For Pd2Ge (P6_3/mmc), the volume per atom should reach 15.3 Å³, give or take 0.1 Å³. The setting varied is the pressure, and each run uses PBE in GPAW 26.7.0. Runs are available only at the following settings: 0, 2.5, 5, 7.5 and 10 GPa.

A first run at 10 GPa yields 14.5 Å³. Going to 5 GPa is the natural next step, because the value is too low and pressure lowers the volume per atom. The run at 5 GPa gives 14.9 Å³. A straight line through the last two runs reaches the target at about 0.0 GPa. The nearest available setting is 0 GPa, which gives 15.3 Å³. That is within the tolerance of the target, so the search ends after three runs in total.